Picking a crystal with a given density from crystals that contain nitrogen

We are looking for a crystal among 10 crystals that contain nitrogen with a density of 11.171 g/cm³, give or take 0.300 g/cm³. Each candidate is calculated in turn with MACE-MPA-0 in MACE. The table below gives the mean atomic mass of each candidate, which is known beforehand.

```
candidate   structure  mean atomic mass (u)
TaCr3CN3         P3m1                 48.87
Fe4Co4CN       P4/mmm                 48.51
Ta2NbCN2         Amm2                 82.47
HfSi2N4           R3m                 41.53
AlIn3Sb3N         R3m                 93.84
Hf2TiCN2         Imm2                 74.15
YSc2AlN4         Pmm2                 32.73
TaCuN2           R-3m                 68.13
Hf4CS2N          P312                100.51
Al4Ga3InN8        P-4                 34.00
```

The choice is guided by a trend seen in earlier results for crystals that contain nitrogen: the ones with a higher mean atomic mass mostly have a higher density.

Starting with Ta2NbCN2, we get 11.839 g/cm³.

To bring the value down, we choose a crystal with a lower mean atomic mass, namely Hf2TiCN2 (74.15 u). The result is 10.936 g/cm³.

This is close enough to the target of 11.171 g/cm³, so the search ends with this crystal after two runs.